The question was which of 11 crystals of space group R3m has a band gap of 0.6 eV, within 0.1 eV. I calculated the band gap one candidate at a time with PBE+D3 in Quantum ESPRESSO 7.5. These calculations start from structures that had already been relaxed with PBE.

Each candidate's mean atomic mass was known in advance:

| candidate | mean atomic mass (u) |
|---|---|
| InGaZnO4 | 45 |
| MgZnSe2 | 62 |
| NaAgIBr | 84 |
| Al6GaSb7 | 77 |
| Al2CS | 25 |
| Al6GaAs7 | 54 |
| MgZnO2 | 30 |
| GaAlSb2 | 85 |
| InAlSb2 | 96 |
| Ga3InP4 | 56 |
| ZnCdTeSe | 96 |

Earlier results for crystals of space group R3m show that those with a higher mean atomic mass mostly have a smaller band gap, so I used that to guide the choice.

I started with InAlSb2, which gave 0.2 eV. With the result too low, Al6GaSb7 came next because of its lower mean atomic mass (77 u). It gave 0.6 eV. This one fits, and the search ended after two runs.